A screen of crystals of three elements for a chosen effective hole mass

The task: find, among 11 crystals of three elements, one with an effective hole mass of 1.697 mₑ, to within 0.060 mₑ. Each candidate is calculated separately with PBE in Quantum ESPRESSO. These calculations start from structures relaxed with LDA. Here is the minimum direct gap for each candidate, taken from earlier calculations.

| candidate | minimum direct gap (eV) |
|---|---|
| Sc2ZnO4 (spinel) | 3.156 |
| ScAlN2 (R-3m) | 1.506 |
| ZrHf3O8 (C2/m) | 3.959 |
| LiBeAs (P4/nmm) | 1.310 |
| Al5GaN6 (P31m) | 3.931 |
| InAlN2 (P3m1) | 1.043 |
| TiRuO3 (R3c) | 0.319 |
| Ca4P2O (I4/mmm) | 1.411 |
| Ga2AsP (P3m1) | 1.175 |
| Li5AgCl6 (C2/m) | 3.809 |
| Ga5As3P2 (I-4m2) | 1.174 |

We use a trend from earlier results. In crystals of three elements, the effective hole mass is mostly larger when the minimum direct gap is larger.

We start with TiRuO3. The result is 0.529 mₑ. This is too low. So the next crystal should have a larger minimum direct gap. We take Li5AgCl6, with minimum direct gap 3.809 eV. It gives 1.728 mₑ. That matches the target. The search stops here.